Calculations with r2SCAN+rVV10 in VASP 6.6.1 were performed for one candidate at a time, in order to identify among 8 crystals that contain strontium one whose minimum direct gap is 1.5 eV, within 0.1 eV. The structures used had been relaxed beforehand with HSE06. Known values of mean atomic mass for the candidates are given in the table.

```
candidate	structure	mean atomic mass (u)
SrTiO3	I4/mcm	36.70
BaSr3O4	Pm-3m	58.02
Sr2MgSb2	Cmc2_1	88.61
SrPbO2	P-3m1	81.70
BaSrO2	P-3m1	64.24
SrCaO2	P-3m1	39.92
Sr3CaO4	Pm-3m	45.87
Sr3PbO4	Pm-3m	66.76
```

The selection was guided by earlier results for crystals that contain strontium, in which a higher mean atomic mass is mostly accompanied by a smaller minimum direct gap.

A value of 2.3 eV was obtained for the first candidate, SrTiO3. Too high a result led to the choice of a crystal with a higher mean atomic mass, namely Sr3CaO4 (45.87 u), which yielded 3.7 eV. The calculation for Sr3CaO4 contradicted the rule of thumb by moving away from the target. Other factors besides the mean atomic mass are therefore involved, and the search was continued. As the value exceeded the target, Sr2MgSb2, whose mean atomic mass is higher at 88.61 u, was calculated next and gave 1.4 eV. Since the result corresponds to the target of 1.5 eV, this crystal was taken as the one sought.